## Adjusting the biaxial strain in the (001) plane to give MoSiC (I4mm) a chosen Fermi velocity

The aim is a Fermi velocity of 4.87 ×10⁵ m/s for MoSiC (I4mm), within 0.02 ×10⁵ m/s, by changing the biaxial strain in the (001) plane. Each setting was calculated with PBEsol, using the unnamed code. Since the calculations can only be done at -1.6, -0.8, 0, +0.8 and +1.6 %, the question really comes down to which of these settings gets closest.

The first run, at 0 %, gives 4.80 ×10⁵ m/s. The value is too low, but a single run cannot show which way the setting should change. A second run at -1.6 % gives 4.91 ×10⁵ m/s.

If the value changed linearly, the target would be reached near -1.02 %. So the next run is at -0.8 %, the nearest setting available, giving 4.87 ×10⁵ m/s. This is close enough to the target of 4.87 ×10⁵ m/s, and the search ends after three runs.